The task is to find the biaxial strain in the (0001) plane at which Mg2HgTe2Se (P3m1) has a density of 4.980 g/cm³, to within 0.009 g/cm³. The calculations use PBE+D3(BJ) in SIESTA. The runs were limited to -1.2, 0, +1.2 and +2.4 %, and any answer has to be chosen from among these settings.

The first run, at 0 %, gives 5.099 g/cm³.

Because stretching a crystal usually lowers its density, a result that is too high tells us which side to search on. The next run uses +2.4 % and gives 4.980 g/cm³.

This is within the tolerance, so the search ends here.